# Identification of a crystal with the required maximum zone-centre phonon frequency without LO shift among crystals of space group C2/m

Which of 14 crystals of space group C2/m has a maximum zone-centre phonon frequency without LO shift of 596 cm⁻¹, within 20 cm⁻¹? Candidates are calculated one after another with PET-OMat-S in UPET 0.3.1.

The volume per atom of each candidate is known from earlier calculations and is listed below.

```
candidate	volume per atom (Å³)
NiCu4	11.530
ScAl2In2N5	10.955
Y2Sc2InN5	13.130
Cd4Ni3	17.670
Ni3RuN	10.774
HfNb3O8	12.458
Y3Ga4N7	12.363
YSc8AlGa2N12	11.326
NbAl6Co	15.011
VReSi4	12.920
Na2HfCoO4	11.790
Na2Cu2MoO6	12.681
TaW4	16.504
Mg5SeS4	18.446
```

Earlier results for crystals of space group C2/m show that those with a larger volume per atom mostly have a lower maximum zone-centre phonon frequency without LO shift. This is used to guide the choice of candidates.

1. A maximum zone-centre phonon frequency without LO shift of 201 cm⁻¹ is obtained for TaW4, the first candidate.
2. Since the value is too low, YSc8AlGa2N12 is calculated next for its smaller volume per atom of 11.326 Å³. The result is 642 cm⁻¹.
3. A linear estimate from the last two results places the target near a volume per atom of 11.866 Å³. The closest remaining candidate, Na2HfCoO4 at 11.790 Å³, yields 591 cm⁻¹.

The crystal sought is thus identified after three runs.